## Matching a required mean nearest-neighbour distance within a set of crystals that contain palladium

I ask which of 12 crystals that contain palladium has a mean nearest-neighbour distance of 2.582 Å, within 0.030 Å, and calculate the mean nearest-neighbour distance one candidate at a time with PBEsol in VASP.

The mean atomic mass is already known for every candidate and is listed below.

```
candidate            mean atomic mass (u)
PdTeSe (P3m1)                       104.3
Co2Pd5Pt (Pm)                       105.6
TiPd2PtSi3Ge (Pm)                    76.6
Li3PdPt6 (Pm)                       129.8
In3Au2PdSn6 (Cm)                    129.8
Co3Pd2 (C2/m)                        77.9
Mg2Co3Pd3C2 (P-4m2)                  56.9
Sr2ZrPdO6 (Fm-3m)                    46.9
Mn2FePd3 (Pmmm)                      80.8
Pd3Pt5Si8 (Pm)                       95.0
InAu2Pd (I-4m2)                     153.8
Ni3PdSn4 (Pm)                        94.7
```

Earlier results for crystals that contain palladium show that those with a higher mean atomic mass mostly have a larger mean nearest-neighbour distance. I use this trend to guide the choice of the next candidate.

1. For the first candidate, Co3Pd2, the calculation gives 2.493 Å.
2. The value lies below the target, so I select Ni3PdSn4, with a higher mean atomic mass of 94.7 u. I find 2.551 Å.
3. From a linear estimate based on the last two results, I expect the target near a mean atomic mass of 103.7 u. The nearest remaining candidate is PdTeSe, at 104.3 u, which yields 2.598 Å.

The value agrees with 2.582 Å within the tolerance, so this crystal is the answer to the search.